For Mo2TeSe2S (P3m1), we look for the biaxial strain in the (0001) plane that brings the effective hole mass to 0.904 mₑ, within 0.005 mₑ. Each setting is calculated with LDA, using Quantum ESPRESSO. The crystal structures were relaxed beforehand with rev-vdW-DF2, a different method from the one used for these values. The available settings are 0, +0.5, +1 and +1.5 %. Runs at other values are not possible.

The first run, at 0 %, gives 0.973 mₑ.

Next run: +1 %, which gives 0.902 mₑ. It was chosen because the first run used a setting at one end of the range and gave too high a value, so all remaining candidates lie on one side.

With this, the target 0.904 mₑ is met within the tolerance. The search is complete.

An interpolation of the runs gives about +0.972 % for exactly 0.904 mₑ.